Crystals of space group P3m1 that contain platinum with a chosen formation energy

Question: which of 12 crystals of space group P3m1 that contain platinum has a formation energy of -0.6001 eV/atom, within 0.0400 eV/atom? The formation energy is calculated with SevenNet-0 in SevenNet, one candidate at a time. Candidates and their known mean atomic mass:

\begin{tabular}{lr}
\hline
candidate & mean atomic mass (u) \\
\hline
Ni3PtTe3Se & 104 \\
Al6CoPt3 & 81 \\
NiCu2Pt & 95 \\
Al2NiCuPt & 74 \\
Fe2NiPt & 91 \\
Al3NiPt & 67 \\
CoPtAsI & 114 \\
Ni3Pt2Si3Ge2 & 80 \\
PdPtBiI & 159 \\
NiAg2Pt & 117 \\
AlCuPt & 95 \\
Co3Pt4Sn4 & 130 \\
\hline
\end{tabular}

Earlier data on crystals of space group P3m1 that contain platinum help here. Those with a higher mean atomic mass tend to have a higher formation energy. So the mean atomic mass points to the next candidate. The first candidate is PdPtBiI. Its formation energy comes out at -0.1348 eV/atom. Too high. Next comes a crystal with a lower mean atomic mass, NiAg2Pt (117 u). Result: 0.0964 eV/atom. The result for NiAg2Pt moved away from the target. This goes against the rule of thumb. So the mean atomic mass is not all that counts. The search goes on. Since the result is too high, the next candidate has a lower mean atomic mass. This is Al3NiPt, with 67 u. Its result: -0.8104 eV/atom. By a linear estimate the target lies at a mean atomic mass near 79 u. Among those left, Ni3Pt2Si3Ge2 is closest (80 u). Its result: -0.2233 eV/atom. Draw a straight line through the last two results. The target falls at a mean atomic mass of roughly 72 u. Next: Al2NiCuPt, with 74 u. It gives -0.5753 eV/atom. The result is within the tolerance. The search ends with this crystal.